Which of 9 films with (11-20) faces that contain selenium has an ionisation energy of 5.4 eV, within 0.1 eV? Each candidate is calculated in turn. The calculations use r2SCAN in GPAW 26.7.0.

For each candidate, the band gap is known from previous calculations. The table collects these values.

\begin{tabular}{lrrr}
\hline
candidate & crystal structure & film & band gap (eV) \\
\hline
MgCd2Te2Se(11-20) & P3m1 & 8.9 Å & 2.2 \\
Cd2SeS(11-20) & R-3m & 7.8 Å & 0.5 \\
ZnHgSeS(11-20) & R3m & 8.1 Å & 1.6 \\
Hg2TeSe(11-20) & R3m & 9.1 Å & 0.9 \\
Zn2TeSe(11-20) & R3m & 8.3 Å & 2.2 \\
CuGeAsSe(11-20) & R3m & 7.9 Å & 0.4 \\
ZnCdTeSe(11-20) & R3m & 4.3 Å & 2.5 \\
MgSe(11-20) & wurtzite & 8.4 Å & 3.5 \\
MgHgSe2(11-20) & R3m & 4.3 Å & 2.3 \\
\hline
\end{tabular}

Earlier results cover films with (11-20) faces that contain selenium. In them, a higher ionisation energy usually accompanies a larger band gap. That trend guides which candidate comes next.

The search starts with MgHgSe2(11-20). The result is 6.1 eV. Too high. The next pick is Hg2TeSe(11-20), whose band gap is smaller, at 0.9 eV. The result is 5.3 eV. It matches the target of 5.4 eV. The search stops after two runs.